## Finding the strain along [0001] under uniaxial stress that gives GaInS3 (R-3) a chosen transverse strain

Problem: find the strain along [0001] under uniaxial stress for which the calculated transverse strain of GaInS3 (R-3) lies within 0.040 % of 0.173 %. Method: MACE-MPA-0, in MACE. Only the following settings are available for runs: -1.5, -0.75, +0.75 and +1.5 %.

A first calculation at +0.75 % yields -0.182 %. Because a crystal that is stretched in one direction usually shrinks across it, a result that is too low points toward -0.75 %. Running at -0.75 %, we obtain 0.189 %. This result is close enough to the target of 0.173 %, and we stop here after two runs. If we interpolate between the runs, we find that 0.173 % itself would be reached near -0.685 %.